The biaxial strain in the (100) plane at which PtW (Pmma) attains a prescribed Fermi velocity

The aim is to find the biaxial strain in the (100) plane at which the Fermi velocity of PtW (Pmma) reaches 4.46 ×10⁵ m/s within 0.01 ×10⁵ m/s. Each run uses r2SCAN in VASP 6.6.1. Only the settings -3, -2, -1 and 0 % are available for calculation.

The search starts at 0 %, which gives 4.41 ×10⁵ m/s. At the starting setting, which lies at one end of the range, the value came out too low. All remaining candidates lie on one side of this setting. Of these, -2 % was run next. Its result is 4.51 ×10⁵ m/s. A straight line through the last two runs reaches the target at about -1.0 %. The nearest available setting is -1 %, which gives 4.47 ×10⁵ m/s. This is within the tolerance. The search is complete.